Finding a crystal with a set electronic permittivity among crystals that contain selenium

Task: among 10 crystals that contain selenium, find one with an electronic permittivity of 5.898 ± 0.050. Each candidate is calculated separately with r2SCAN+D3(BJ) in the unnamed code. For every candidate, the band gap is already available from previous calculations and is listed below.

```
candidate            band gap (eV)
TaCu3Se4 (P-43m)             1.758
BeSe (zinc blende)           3.088
GeSe2 (I-42d)                1.849
Zn2AlAgSe4 (I-42m)           1.726
Zn2AlAgSe2S2 (Fmm2)          2.056
Zn4CdSe4S (Imm2)             1.705
ZnBeSe2 (P-4m2)              3.090
ZnSe (zinc blende)           1.939
BaYSe2F (P4/mmm)             1.966
BaNaAgSnSe4 (C2)             1.196
```

Among crystals that contain selenium, a larger band gap has mostly gone with a lower electronic permittivity in earlier results, and the search uses this.

The calculation for Zn4CdSe4S, the first candidate, yields 6.232. The result is above the target. We move to a larger band gap and take Zn2AlAgSe2S2 (2.056 eV), which gives 5.871. That is the crystal sought. Search complete after two runs.